For MgCl2 (CdI2 type), we want to find the number of layers at which the ionisation energy comes to 9.61 eV, within 0.01 eV. We answer this with calculations using PBE0@PBE in GPAW. The atomic positions and cell shapes come from an earlier relaxation with PBE+D3(BJ). To answer this, we work with a short list of settings: 1, 2, 3 and 4 layers. No other settings can be used for the runs.

Our first calculation is at 3 layers, and the result is 9.48 eV.

The value is below the target. With only one result, we do not yet know which direction raises it, so we try 1 layer next and get 9.60 eV.

Because this is within the tolerance, the search is finished after two runs.